The goal is to find the biaxial strain in the (11-20) plane at which the in-plane stress of Ti3Ta3Al2C4 (P-3m1) comes to 4.48 GPa, give or take 0.60 GPa. The tool for this is MACE-MPA-0, run in MACE. The calculations could be run only at -1.6, -0.8, +0.8 and +1.6 %.

The first run, at −1.6 %, gives −6.93 GPa. So far the value is too low. Physics tells us that more stretching needs more tensile stress. That points the search toward +0.8 %. The run there gives 2.99 GPa.

The last step went the right way, but not far enough. The next run goes further, to +1.6 %, and gives 5.78 GPa. The target of 4.48 GPa sits between two neighbouring settings, +0.8 % and +1.6 %. Both results stay outside the tolerance. So the search ends without a hit. The closest result belongs to +1.6 %: 5.78 GPa. A straight line between the two points meets the target at about +1.23 %.